**Identifying a crystal among crystals with the Heusler structure with a required density of states near the Fermi level**

This brief records a search among 8 crystals with the Heusler structure for a density of states near the Fermi level of 0.61 states/eV per atom (tolerance 0.03 states/eV per atom). Each candidate is calculated in turn with VASP at the PW91 level. Values of the mean nearest-neighbour distance, known from earlier calculations, are listed for all candidates below.

```
candidate  mean nearest-neighbour distance (Å)
VOs2Si                                   2.595
LiGa2Ru                                  2.630
VFe2Si                                   2.436
AlCu2Ru                                  2.571
VCo2Sn                                   2.608
KTl2Bi                                   3.534
RbTl2Bi                                  3.592
ZrAlCu2                                  2.708
```

Previous calculations on crystals with the Heusler structure show that a lower density of states near the Fermi level is mostly found together with a larger mean nearest-neighbour distance. The next candidate is chosen with this in mind.

RbTl2Bi is calculated first. Its density of states near the Fermi level is 0.18 states/eV per atom.

The result is too low, so a crystal with a smaller mean nearest-neighbour distance is taken next: ZrAlCu2, with a mean nearest-neighbour distance of 2.708 Å. It gives 0.32 states/eV per atom.

The last value being too low, VFe2Si follows, with a smaller mean nearest-neighbour distance of 2.436 Å. It returns 0.98 states/eV per atom.

The straight line through the two most recent results reaches the target near a mean nearest-neighbour distance of 2.588 Å. VOs2Si, with 2.595 Å, is the closest candidate left. Its result is 0.58 states/eV per atom.

With this result inside the tolerance, the crystal is identified and the search stops.